For Al5GaAs6 (Cm), the formation energy is to be brought to -0.030 eV/atom, within 0.030 eV/atom, by choosing the share of Al replaced by B. Calculations with PET-OMat-S in UPET 0.3.1 at different settings settle the question. Here the available settings are 0, 20, 60, 80 and 100 %, and results exist for no others.

At 100 %, the first run gives a value of 0.060 eV/atom. We started at one end of the available settings, and the value there is too high. Only the settings on the opposite side can help, so the next run uses 60 % and yields -0.048 eV/atom. With this result inside the tolerance, the search is finished. An interpolation between the runs puts exactly -0.030 eV/atom at roughly 66.7 %.